### Finding the biaxial strain in the (11-20) plane at which ZnSiN2 (P3m1) reaches a chosen minimum direct gap

The question is at which biaxial strain in the (11-20) plane the minimum direct gap of ZnSiN2 (P3m1) reaches 0.34 eV, to within 0.02 eV. We answer it by calculation with PBE in ABINIT 10.8.3. It is worth stating the constraint explicitly: the only settings available for runs are 0, +1, +2 and +3 %.

We begin at 0 % and obtain 0.65 eV. With the first run at one end of the range and its value too high, there is only one direction left to search. +1 % comes next and yields 0.55 eV.

The straight line through the two most recent results crosses the target close to +3.1 %. So we run at +3 %, the nearest setting, and get 0.34 eV. That meets the tolerance, and we can stop after three runs.